This section searches 14 films that contain lead for one with an electron affinity of 4.552 eV. A deviation of 0.030 eV is allowed. Each candidate is calculated separately with LDA in PySCF 2.15.1. The atomic positions and cells were relaxed with PBEsol beforehand. We begin with known values. The following table gives the band gap of each candidate from earlier calculations.

```
candidate	crystal structure	film	band gap (eV)
Pb2SeS(100)	Pmn2_1	8.6 Å	0.909
SnPb4Te4Se(11-20)	R3m	9.1 Å	0.704
SnPbSeS(11-20)	R3m	6.3 Å	0.288
Hg2Pb3Te5(11-20)	–	11 Å, Hg at the surface	0.168
GePbSeS(100)	Pmn2_1	10.2 Å	0.485
SnPbTeSe(11-20)	R3m	8.8 Å	0.706
EuPb2S3(001)	–	9 Å, Pb at the surface	0.305
PbTe(110)	rock salt	11.4 Å	0.184
PbSe(001)	rock salt	12.2 Å	0.822
Sn2PbS3(11-20)	P-3m1	8.2 Å	0.785
Ge2SnPb(100)	Pmn2_1	4.4 Å	0.341
Pb2TeS(110)	P4/mmm	12.6 Å	0.479
SiGe2Pb(11-20)	R3m	4.2 Å	0.384
Cd2SnPb2S5(11-20)	R3m	6.0 Å	0.258
```

The choice of candidate follows earlier results. For films that contain lead, the electron affinity mostly falls as the band gap rises. The first candidate is SiGe2Pb(11-20). Its electron affinity comes out as 4.462 eV. This result is too low. So the next candidate should have a smaller band gap. I chose EuPb2S3(001), with a band gap of 0.305 eV. It gives 3.668 eV. With EuPb2S3(001), the search moved in the wrong direction. This goes against the rule of thumb. Other things besides the band gap must matter. The next step follows. Since the value is too low, the search moves to a smaller band gap. The next candidate is PbTe(110), with 0.184 eV. It gives 4.545 eV. This crystal meets the target. No further candidates need to be checked.